**Finding the pressure at which BP (zinc blende) reaches a given lattice parameter a**

At which pressure does the lattice parameter a of BP (zinc blende) reach 4.4976 Å, within 0.0050 Å? Calculations with PBEsol in VASP answer this. No setting other than 0, 3, 6 and 12 GPa can be run.

At 6 GPa, the starting value is 4.4712 Å.

So far the result is too low, and pressure usually shortens the lattice parameters. The search therefore moves to 3 GPa, with 4.4953 Å.

That matches 4.4976 Å within tolerance, so the search stops here, after two runs.